We now ask which of 11 crystals of space group R3m has a minimum direct gap of 1.5 eV, within 0.1 eV. The minimum direct gap is calculated with LDA in SIESTA, one candidate at a time. All structures had first been relaxed with r2SCAN, and the calculations were then done on those structures. The table below lists the mean atomic mass of each candidate, which is already known.

```
candidate    mean atomic mass (u)
ScInO3                      41.55
Al2Ga3N5                    33.32
MgHgTe2                    120.02
ZnS                         48.72
GeSnSeS                     75.59
CuSiAsS                     49.65
Al4CdAs4Se                  59.90
Al4CdAs4Te                  64.76
MgZn2Cd2Te5                101.79
Al4CdAs4S                   55.21
Zn5TeSeS3                   62.97
```

Earlier results for crystals of space group R3m show that those with a higher mean atomic mass mostly have a smaller minimum direct gap. We use this to guide the choice of candidates.

The calculation for GeSnSeS comes first and gives 0.4 eV.

We are below the target, and a crystal with a lower mean atomic mass comes next: ScInO3, at 41.55 u. Its result is 2.1 eV.

The last two results give a linear estimate. The target should lie at a mean atomic mass of about 53.56 u. Among those left, Al4CdAs4S is closest at 55.21 u. It yields 1.5 eV.

With this, the target of 1.5 eV is met, and the search among the crystals ends.